For BSi2As (I-42d), we look for the thickness of a film with (110) faces that gives a surface energy of 1.680 J/m², to within 0.007 J/m². Each run is an r2SCAN calculation in VASP. The choice is restricted to 3.6, 5.4, 7.2 and 9 Å, since these are the only settings at which a run can be made.

The search opens with a run at 5.4 Å, which gives 1.638 J/m². This is too low, and a single run does not tell us which way to go. A second run at 9 Å gives 1.694 J/m². With the target between the values at 5.4 Å and 9 Å, the next setting is 7.2 Å. There we find 1.677 J/m². This result lies within the tolerance, which completes the search.